Using VASP 6.6.1 with PBEsol, we search for the share of Al replaced by Ga at which Al3InSb4 (P-43m) has a mean nearest-neighbour distance of 2.6795 Å, to within 0.0006 Å. Runs can be done at 0, 33.3, 66.7 and 100 %, but not at any setting in between or beyond.

A first calculation at 0 % yields 2.6938 Å. Starting at one end of the range gave a value above what we want. From here the search can only go one way, so we try 66.7 %. The result is 2.6809 Å. That moved in the right direction without getting there, so we go on to 100 % and get 2.6794 Å. This lies within the tolerance, and we stop here after three runs.